For SiC (R3m), at which strain along [0001] under uniaxial stress does the volume per atom come to 10.15 Å³ within 0.01 Å³? This is settled by Tersoff calculations in LAMMPS. Runs can only be done at -0.75, 0, +0.75 and +1.5 %. Nothing in between is available.

The first run, at -0.75 %, gives 10.02 Å³. Current result too low. Physically, stretching a crystal usually gives it more volume. That points towards 0 %, which returns 10.09 Å³. Drawing a straight line through the last two points puts the target near +0.64 %. We run the nearest available setting, +0.75 %, and get 10.15 Å³. That is near enough to 10.15 Å³. Search finished after three runs.

The runs above are tabulated here in the sequence they were done.

\begin{tabular}{lr}
\hline
strain (\%) & volume per atom (Å³) \\
\hline
-0.75 & 10.02 \\
0 & 10.09 \\
0.75 & 10.15 \\
\hline
\end{tabular}